### The density of crystals of space group Fm-3m that contain tungsten: a search for a target value

Here we search among crystals. There are 11 crystals of space group Fm-3m that contain tungsten to choose from. We want a density of 2.47 g/cm³ (within 0.50 g/cm³). Each calculation uses VASP 6.6.1 with PBE and covers one candidate.

The table below lists the mean atomic mass of each candidate. These values are already known.

| candidate | mean atomic mass (u) |
|---|---|
| Sc3W | 80 |
| W3Mo | 162 |
| CoW3 | 153 |
| W3Si | 145 |
| Rb2KWF6 | 51 |
| CsW3 | 171 |
| Na7W | 43 |
| Y2WC6 | 48 |
| ScW3 | 149 |
| InW2O6 | 64 |
| LiW6S | 143 |

For crystals of space group Fm-3m that contain tungsten, past results show a trend. When the mean atomic mass is higher, the density is mostly higher as well. We let this guide the search.

We start with CsW3. The result is 14.83 g/cm³.

Since the value exceeds the target, the next candidate should have a lower mean atomic mass. This is InW2O6, at 64 u, which yields 7.97 g/cm³.

Too high, so the next pick has a lower mean atomic mass. That is Na7W, at 43 u, and it comes out at 2.54 g/cm³.

So this is the crystal that matches the target of 2.47 g/cm³. The search ends.